We have 13 crystals of two elements. We want one with a mean nearest-neighbour distance of 2.387 Å, give or take 0.040 Å. Each candidate is calculated in turn, using r2SCAN in the unnamed plane-wave code. The mean atomic mass needs no new calculation. Here are the known values for all candidates.

| candidate | structure | mean atomic mass (u) |
|---|---|---|
| Cr3Rh | Pm-3n | 64.72 |
| TiAg | P-3m1 | 77.87 |
| Nb3P | I-42m | 77.42 |
| GaPt3 | Cu3Au type | 163.74 |
| ScTi5 | P-62m | 47.38 |
| GeO2 | Pbca | 34.88 |
| TiN | P6_3/mmc | 30.94 |
| Al7Pt | Fm-3m | 47.99 |
| CrB | Cmcm | 31.40 |
| Au7Sn | Fm-3m | 187.19 |
| AuBi4 | Ccce | 206.58 |
| Ge5C3 | Pm | 49.90 |
| Cu2Pt | CdI2 type | 107.39 |

Among crystals of two elements, a higher mean atomic mass mostly goes with a larger mean nearest-neighbour distance. This guides our choice.

We begin with TiN. Its calculated mean nearest-neighbour distance is 2.016 Å. Since the value is too low, a crystal with a higher mean atomic mass is chosen next. This is TiAg, with 77.87 u, and it gives 2.824 Å. A linear estimate from the last two results points to a mean atomic mass near 52.49 u. The closest remaining candidate is Ge5C3, with 49.90 u. Its result is 2.044 Å. Draw a straight line through the last two results. It puts the target at a mean atomic mass of about 62.20 u. Of the candidates left, Cr3Rh comes nearest, at 64.72 u. It gives 2.364 Å. We have found the crystal we were looking for. The search is over.